The maximum zone-centre phonon frequency without LO shift of YSc2N3 (Immm) should come to 554.7 cm⁻¹, within 1.0 cm⁻¹. Calculations in UPET with PET-OMAD-S show at which pressure this happens. Runs are possible only at 0, 2, 4, 6 and 8 GPa.

A run at 0 GPa opens the search with 552.1 cm⁻¹. The first run uses the setting at one end of the range and gives a value that is too low. Only settings on one side remain, so 2 GPa comes next. It gives 559.1 cm⁻¹. 0 GPa and 2 GPa sit next to each other in the list of settings. Their results enclose 554.7 cm⁻¹, but each misses it by more than the tolerance. The search stops here with 0 GPa as the closest, at 552.1 cm⁻¹. A straight line between the two points crosses the target near 0.7 GPa.